The task: find one of 13 crystals that contain cobalt whose density is 10.016 g/cm³, within 0.200 g/cm³. We calculate candidates one by one with PBEsol in VASP.

We already know the mean atomic mass for each candidate:

```
candidate    structure  mean atomic mass (u)
MgCoO2            R-3m                  28.8
MnCo6            P-3m1                  58.4
Co2Pt5IrSi8         Cm                  94.4
Co3SiSn3            Cm                  80.1
Co7Ni             Pmm2                  58.9
Mn3GaCo3Sn        P4mm                  66.3
Al4CoPtRh2      P4/mmm                  71.0
Zr2InCoAu         Cmmm                 110.6
K2TiCoO4          Pmm2                  31.1
Al2Co2Cu          P3m1                  47.1
CoNiMoSi3          R3m                  49.6
CoNi2Pt           Pmm2                  92.8
Mn4Co8PbSb3      Pm-3m                  79.0
```

For crystals that contain cobalt, earlier results link the two properties: when the mean atomic mass is higher, the density is mostly higher. We choose candidates with this in mind.

First we calculate MgCoO2. We get 5.226 g/cm³. We need a higher value, so we move to a higher mean atomic mass. Mn4Co8PbSb3 has 79.0 u and gives 9.965 g/cm³. So this crystal is the one we want. The search ends.